Looking through crystals of space group Pmmn that contain nitrogen for a target value of lattice parameter a

Question: which of 9 crystals of space group Pmmn that contain nitrogen has a lattice parameter a of 3.0060 Å, within 0.0100 Å? The lattice parameter a is calculated for one candidate at a time, with PBEsol in Quantum ESPRESSO 7.5.

Already available for all candidates is the mean atomic mass:

| candidate | mean atomic mass (u) |
|---|---|
| Hf2CN | 96 |
| Zr2CN | 52 |
| Nb2CN | 53 |
| Al2RuN3 | 33 |
| ZrHfN2 | 74 |
| ZrTiN2 | 42 |
| ScGaN2 | 36 |
| ScInN2 | 47 |
| HfTiN2 | 64 |

Guide for the choice: in earlier results for crystals of space group Pmmn that contain nitrogen, mean atomic mass and lattice parameter a mostly rise together.

Run 1 is Al2RuN3. Result: 2.8720 Å.

The result is below target. Next comes Nb2CN, whose mean atomic mass is higher at 53 u, and it gives 3.1266 Å.

Linear estimate: target at a mean atomic mass near 44 u. Of the remaining candidates, ZrTiN2 at 42 u comes closest. Result: 3.0973 Å.

Since the value is too high, a crystal with a lower mean atomic mass is chosen next. This is ScGaN2, with 36 u, and it gives 3.0796 Å.

Search ends without a match. From the results so far and the rule guiding the search, the wanted crystal should have a mean atomic mass between 33 u and 36 u, but none of the untried candidates falls in that range. Closest result: ScGaN2, with 3.0796 Å. Total: four runs.